# A search over biaxial strain in the (001) plane for the wanted electronic permittivity of TlSbO2 (P4mm)

Here is the question. At which biaxial strain in the (001) plane does the electronic permittivity of TlSbO2 (P4mm) reach 7.343, within 0.010? We answer it with PBE+D3(BJ) calculations in VASP. The catch is that runs exist for -2.25, -1.5, -0.75 and 0 % and for nothing in between.

Start with 0 %. The value comes out at 7.412. With the extreme setting yielding an excessive value in the first run, the remaining candidates all lie on a single side. The subsequent calculation at −1.5 % returns 7.270. Use the last two points for a linear estimate. That gives about −0.73 %. The available setting nearest to it is −0.75 %, with 7.338. This is close enough. The run at −0.75 % gives 7.338. The search needed three runs.